At which pressure does the isotopically pure lattice thermal conductivity at 300 K of FeAs2 (Pnnm) come to 54 W/(m K), within 1 W/(m K)? To answer this, PBEsol calculations are run in VASP at several settings. Calculations are possible at 0, 5, 10 and 20 GPa. Settings in between these values are not covered.

Starting at 0 GPa, the calculation returns 38 W/(m K). With the first run at the edge of the available settings already too low, the search can only continue in one direction. It proceeds to 10 GPa, where the result is 53 W/(m K). This result is within the tolerance, so the search ends here.